At which pressure does CsSrBr3 (P1) reach a volume per atom of 37.22 Å³, within 0.30 Å³? We determine this by PBE calculations with GPAW. In this protocol, the allowed settings are fixed to 0, 1, 2 and 4 GPa. Intermediate settings cannot be run.

The starting point is 1 GPa, with a result of 41.53 Å³. Known from physics: pressure lowers the volume per atom. With the current value too high, the search moves to 2 GPa and obtains 39.79 Å³. From a linear estimate through the two most recent runs, the target should lie at about 3.5 GPa. The next run is at 4 GPa, the nearest available setting, and gives 37.20 Å³. This lies within the tolerance around the target of 37.22 Å³, so the search ends after three runs.